Picking one of the sheets that contain bismuth by its electron affinity

Our task is to find a crystal. It should have an electron affinity of 4.68 eV, within 0.04 eV. The candidates are 11 sheets that contain bismuth, and we calculate them one by one with PBE+D3(BJ) in GPAW 26.7.0.

Before we start, let us look at what is known. Earlier calculations provide the mean nearest-neighbour distance of each candidate. The table lists them.

```
candidate,form,mean nearest-neighbour distance (Å)
BiSb5Te6Se3,single layer,2.9761
Bi2Se3,"turned 180°, Se over Bi",2.8991
Bi5SbTe9,2 layers,3.0632
Bi4Te2Se3S,single layer,2.9214
BiSbTe2S,single layer,2.9210
Bi4Se3S3,2 layers,2.8064
BiI3,single layer,3.0977
Bi4Te3Se3,single layer,2.9551
Bi2TeSe2,"parallel, Se over Bi",2.9395
BiSb7Te12,single layer,3.0128
BiAsTe2Se,single layer,2.9059
```

We can use earlier results for sheets that contain bismuth. In these, a larger mean nearest-neighbour distance usually comes with a smaller electron affinity. So the mean nearest-neighbour distance helps us choose.

We start with Bi4Te2Se3S. The calculation gives 4.74 eV. The value lies above the target. The next candidate should have a larger mean nearest-neighbour distance. Bi4Te3Se3 has 2.9551 Å, and it gives 4.61 eV. By a straight line through the last two points, the target lies near 2.9370 Å in mean nearest-neighbour distance. Bi2TeSe2 (2.9395 Å) is nearest and gives 4.70 eV. So this crystal matches the target of 4.68 eV. We can stop the search now.